**Selection by band gap within a set of crystals that contain arsenic**

The question is which of 12 crystals that contain arsenic has a band gap of 0.813 eV, within 0.050 eV. The band gap is calculated one candidate at a time with SCAN in VASP. Structural relaxation was done separately, using PBEsol.

The following table gives the mean atomic mass of all candidates. These values were available before the search.

```
candidate	mean atomic mass (u)
AlIn3As2P2 (R3m)	72.9
ScTaAlAs (Pm)	82.0
Al3B2Sb2As3 (R3m)	57.1
AlIn3As3P (Pm)	78.4
Ag3AsS3 (R3c)	70.7
LiBeAs (P4/nmm)	30.3
AlInAsP (P3m1)	61.9
Ga2In2SbAs3 (Pm)	89.5
Al3Ga2In5As10 (Pm)	77.2
AlAg2Pt2As (P4mm)	118.0
AlGa3As3P (Pm)	61.5
Al8Sb3AsP4 (R3m)	48.7
```

For crystals that contain arsenic, earlier results link the mean atomic mass and the band gap. Where the mean atomic mass is higher, the band gap is mostly smaller. This guides the selection.

The first candidate is LiBeAs. Its band gap comes out as 1.368 eV.

This is too high. A crystal with a higher mean atomic mass is next: Al8Sb3AsP4, with 48.7 u. It gives 0.809 eV.

This crystal fulfils the target of 0.813 eV. The search is complete.